The question is at which strain along [111] under uniaxial stress the uniaxial stress of InAs (zinc blende) comes to 1.025 GPa, within 0.100 GPa. It is settled by PBEsol calculations run in VASP 6.6.1. The settings open to us are limited to -1.5, -0.75, +0.75 and +1.5 %.

Starting at -1.5 %: -1.264 GPa. Current result too low, and more stretching needs more tensile stress, so the search moves to -0.75 %. Result: -0.604 GPa. Drawing a straight line through the last two results puts the target near +1.10 %. Next run at +0.75 %, the nearest available, gives 0.627 GPa. A linear estimate from the last two runs points to about +1.23 %. The closest available setting, +1.5 %, gives 1.288 GPa. No available setting gives 1.025 GPa within the tolerance. Between the neighbours +0.75 % and +1.5 % it would be reached at about +1.20 %, judging by a straight line through their results. Closest run: +1.5 %, 1.288 GPa.